Search over 9 crystals of four elements for a formation energy of −2.09 eV/atom, to within 0.07 eV/atom. Calculations: PBEsol in the unnamed code, one crystal at a time. The table gives the mean atomic mass of every candidate, already known before the search.

```
candidate   structure  mean atomic mass (u)
Ba2ScRuO6       Fm-3m                    52
SrHfTi2O6        Imm2                    46
Y2TaAs3O         Immm                    86
Cr2GeO4F2        Pnma                    31
Y2AgAuSb4       P-4m2                   121
Mg3In2O5F2     I4/mmm                    35
Mg4CdSe4S        Imm2                    56
InP2BrO4       P4/mmm                    40
AlGa4SbAs4         Cm                    73
```

Earlier results for crystals of four elements show that those with a higher mean atomic mass mostly have a higher formation energy. Used this to choose the next candidate.

Started with AlGa4SbAs4. Its formation energy comes out at −0.28 eV/atom. Since the last result is too high, tried Cr2GeO4F2 (a lower mean atomic mass, 31 u) and got −2.09 eV/atom. This is the crystal sought (target −2.09 eV/atom). Search stopped after two runs.